## Which of the crystals that contain oxygen has the wanted density

Among 8 crystals that contain oxygen, we looked for one with a density of 7.270 g/cm³, within 0.200 g/cm³. The density was calculated with MACE-MPA-0 in MACE 0.3.16, candidate by candidate.

The mean atomic mass was already known for every candidate. It is listed below.

```
candidate	mean atomic mass (u)
Pt2RhIrO8 (Immm)	67.8
RbNa2BO3 (Pmmn)	27.2
KSbSO2 (P4mm)	45.0
LaTaSiGeO8 (I-4m2)	45.7
NaTmO2 (I4_1/amd)	56.0
BaHf2SnO6 (P4/mmm)	70.9
TiIn3O6 (R3)	48.8
Li4TeO5 (P-1)	23.5
```

Earlier results for crystals that contain oxygen showed a pattern. Those with a higher mean atomic mass mostly had a higher density. This guided the choice.

The search began with Li4TeO5, which gave 4.062 g/cm³. The value fell short, so we moved to a higher mean atomic mass. LaTaSiGeO8, at 45.7 u, gave 6.005 g/cm³. From the last two results, a straight line pointed to a mean atomic mass near 60.2 u. We took NaTmO2, whose mean atomic mass was 56.0 u. It gave 6.932 g/cm³. This was too low. We picked Pt2RhIrO8, with a higher mean atomic mass of 67.8 u. The result was 10.083 g/cm³. The search ended without a match. The results so far and the search rule put the wanted mean atomic mass between 56.0 u and 67.8 u. No untried candidate lay in that range. The closest result was that of NaTmO2, at 6.932 g/cm³.